## Finding the biaxial strain in the (0001) plane that gives Zn3CdSeS3 (P3m1) a target mean nearest-neighbour distance

We look for the biaxial strain in the (0001) plane that brings the mean nearest-neighbour distance of Zn3CdSeS3 (P3m1) to 2.4070 Å, with a tolerance of 0.0020 Å. Each run uses Stillinger-Weber in LAMMPS. You can run the calculation only at 0, +1.5, +3 and +4.5 %.

A first calculation at 0 % gives 2.3866 Å. So far the result is too low. We know that stretching a crystal usually moves its atoms apart. This tells us which side to search, and the next run uses +1.5 %, which gives 2.3975 Å.

A straight line through the last two runs reaches the target at about +2.8 %. The nearest available setting is +3 %, which gives 2.4070 Å. With this result the search is complete.